**Zn5Te2Se2S (Cm): adjusting share of Zn replaced by Cd to reach a set formation energy**

The formation energy of Zn5Te2Se2S (Cm) should come to -0.568 eV/atom, within 0.001 eV/atom. The share of Zn replaced by Cd that achieves this is sought with PBE in CP2K 2026.2. At 0, 20, 60, 80 and 100 % a run is possible, and at no other setting.

A first calculation at 60 % returns -0.574 eV/atom. Too low so far. With a single point the direction is unknown, so 100 % is tried next, giving -0.566 eV/atom.

Between 60 % and 100 % the value crosses the target. A run at 80 %, which lies between, gives -0.568 eV/atom. That meets the target: 80 %, with -0.568 eV/atom, after three runs.

All runs described above are listed below in the order they were made.

| share replaced (%) | formation energy (eV/atom) |
|---|---|
| 60 | -0.574 |
| 100 | -0.566 |
| 80 | -0.568 |